This search runs through 11 boron-doped crystals that contain nitrogen one by one. It stops at a change in volume per atom of 1.2 %, within 0.1 %. All calculations use PBEsol in VASP 6.6.1.

The distance to the site's neighbours of every candidate is known from earlier calculations. It is listed below.

```
candidate,crystal structure,defect,mean distance to neighbours (Å)
Mg2SiGeN4,P2_1,"B-doped, cell of 32 atoms",1.608
TiTaCN,R3m,"B-doped, cell of 28 atoms",2.179
ZrHf3N4,P4/mmm,"B-doped, cell of 32 atoms",2.268
Sr2SiCN4,C2/m,"B-doped, cell of 32 atoms",1.343
Si3N4,I-43d,"B-doped, cell of 28 atoms",1.602
ZrWN2,P-6m2,"B-doped, cell of 32 atoms",2.181
Mg4Si2GeSnN8,P1,"B-doped, cell of 32 atoms",1.606
ZrHfCN,R3m,"B-doped, cell of 32 atoms",2.308
TaMoCN,R3m,"B-doped, cell of 28 atoms",2.202
CsCSN,Pnma,"B-doped, cell of 32 atoms",1.316
HfMoN2,P-6m2,"B-doped, cell of 36 atoms",2.251
```

Among boron-doped crystals that contain nitrogen, a larger distance to the site's neighbours mostly goes with a larger change in volume per atom. Earlier results show this. The choice of candidate follows it. The opening candidate, B-doped CsCSN, yields −0.1 %. The result falls short of the target. So the search moves to a larger distance to the site's neighbours, picking B-doped Mg2SiGeN4 (1.608 Å). The result is −2.0 %. Against expectation, B-doped Mg2SiGeN4 moved the result away from the target. The distance to the site's neighbours does not explain everything. We are below the target. Next is B-doped ZrHfCN, with a larger distance to the site's neighbours of 2.308 Å. Its result is 1.1 %. The result matches 1.2 %. This crystal is the answer.